# Screening elemental crystals for a target maximum zone-centre phonon frequency without LO shift

Which of 9 elemental crystals has a maximum zone-centre phonon frequency without LO shift of 142.21 cm⁻¹, to within 10.00 cm⁻¹? The maximum zone-centre phonon frequency without LO shift is calculated with r2SCAN in VASP, one candidate at a time.

From earlier calculations, the volume per atom of each candidate is already known, as listed below.

| candidate | volume per atom (Å³) |
|---|---|
| Re (hcp) | 14.703 |
| B (R-3m) | 7.229 |
| Pt (P6_3/mmc) | 15.380 |
| In (I4_1/amd) | 27.427 |
| Ir (Fd-3m) | 15.398 |
| Al (Ia-3) | 23.628 |
| Ag (R-3m) | 17.345 |
| Tm (hcp) | 32.934 |
| Si (I4_1/amd) | 15.209 |

Previous results for elemental crystals suggest that a larger volume per atom generally accompanies a lower maximum zone-centre phonon frequency without LO shift. The choice of candidate is guided by this.

For the first candidate, Ir, we obtain a maximum zone-centre phonon frequency without LO shift of 321.56 cm⁻¹.

That is too high, so we turn to a crystal with a larger volume per atom: Ag, whose volume per atom is 17.345 Å³. It gives 141.80 cm⁻¹.

With this result we have found the crystal sought, and the search ends.